This entry determines the biaxial strain in the (110) plane at which CuPd (CsCl type) attains a density of 10.49 g/cm³, within a tolerance of 0.03 g/cm³. The calculations use PET-OMAD-S and were run in UPET. The available settings are restricted to -1.5, 0, +1.5 and +3 %, and no intermediate values can be computed.

The initial run is made at 0 %. It gives 10.87 g/cm³.

At this stage the result is too high. It is known that stretching a crystal usually lowers its density, and the search therefore moves to +3 %, where the value is 10.50 g/cm³. This result agrees with the target of 10.49 g/cm³ within the tolerance, and the search ends after two runs.